# Steering the band gap of HgAs2O6 (P-31m) with the biaxial strain in the (0001) plane

This search looks for the biaxial strain in the (0001) plane that gives HgAs2O6 (P-31m) a band gap of 0.73 eV, within 0.02 eV. Each run is a calculation with PW91 in FLEUR. The atomic positions and cells come from an earlier relaxation with PBEsol. The calculations could be run only at 0, +0.75, +1.5 and +2.25 %.

The first run, at 0 %, gives 0.83 eV. The first result, from an end of the range, was too high. All remaining settings lie on one side of it. The next choice is +1.5 %. That run returns 0.61 eV. By a linear estimate, the target lies near +0.68 %. The next run uses the closest setting, +0.75 %. It returns 0.73 eV. The value falls within the tolerance. With three runs, the search is complete.